We are given 11 crystals that contain germanium. We look for one whose shear modulus equals 31.13 GPa to within 3.00 GPa. Each candidate is calculated separately with PBEsol in GPAW.

We already know the volume per atom for every candidate from earlier calculations. They are collected in the following table.

| candidate | structure | volume per atom (Å³) |
|---|---|---|
| TiWGe2 | P4mm | 15.3 |
| LiInGe | half-Heusler | 20.7 |
| Cr3Ge2 | P-6m2 | 13.5 |
| Be2SiGeAs3P | P1 | 18.7 |
| SiGeO4 | Cmmm | 8.7 |
| Cu3Ge | Cu3Au type | 12.3 |
| SiGeSn2O8 | Imm2 | 10.4 |
| SiGe | R3 | 21.4 |
| Li2CdGe | Heusler | 16.1 |
| GeTe | NiAs type | 26.0 |
| GeSnTeSe | Pmm2 | 27.3 |

We can use a trend found in earlier results for crystals that contain germanium. In these crystals, the shear modulus is mostly lower where the volume per atom is larger. That guides our choice.

First we take SiGeO4. Its shear modulus is 166.55 GPa. The result exceeds the target. The next candidate should have a larger volume per atom. We take GeSnTeSe, whose volume per atom is 27.3 Å³, and obtain 23.15 GPa. A linear estimate from the last two results suggests a volume per atom of about 26.3 Å³. Among those left, GeTe is nearest, at 26.0 Å³. Its result is 30.31 GPa. This is within the tolerance. So this crystal is the one we were looking for.